### Which of the films that contain oxygen has the wanted electron affinity

Here we search 9 films that contain oxygen for an electron affinity of 3.9 eV, allowing 0.1 eV. The calculations use r2SCAN in VASP and treat one candidate at a time. All structures had first been relaxed with PBE, and the calculations were then done on those structures.

From earlier calculations, the band gap of each candidate is already known. The values are listed below.

```
candidate        crystal structure                   film  band gap (eV)
ZrHfO4(010)                 P2_1/m                  7.2 Å            4.1
SiGeO4(100)                P-42_1m                  8.7 Å            3.5
ScNbO4(001)                 I4_1/a                  5.3 Å            4.1
TiO2(100)                        –  9 Å, O at the surface            2.8
Y2Te2O(11-20)                P-6m2                  6.0 Å            1.0
Mg2As2O7(110)                 C2/m                  5.2 Å            3.8
Al4GeO8(001)                  C2/m                 22.9 Å            2.5
KAlMo2O8(10-10)              P-3m1                  9.7 Å            0.7
YNbO4(100)                    P2_1                 15.6 Å            3.2
```

To choose among the candidates, we use a trend seen in earlier results for films that contain oxygen: those with a larger band gap mostly show a smaller electron affinity.

The first candidate is Al4GeO8(001), and its electron affinity comes out as 4.4 eV.

That lies above the target, so we look for a larger band gap. The choice is YNbO4(100), whose band gap is 3.2 eV, and the result is 3.9 eV.

That matches the target of 3.9 eV, so this is the crystal we wanted, and the search is complete after two runs.